My aim in this section is to find the pressure at which NaAlBrN (R3m) attains a volume per atom of 21.305 Å³, to within 0.100 Å³. The calculations were done with PBEsol, using SIESTA. The available data are limited to the settings 0, 1, 2 and 3 GPa.

The run at 3 GPa, with which I began, gives 20.690 Å³. The value so far is too low. Since pressure lowers the volume per atom, I move to 2 GPa, which gives 21.318 Å³. The result falls within the tolerance, and two runs were enough to reach it. By interpolation, the setting that gives exactly 21.305 Å³ lies near 2.02 GPa.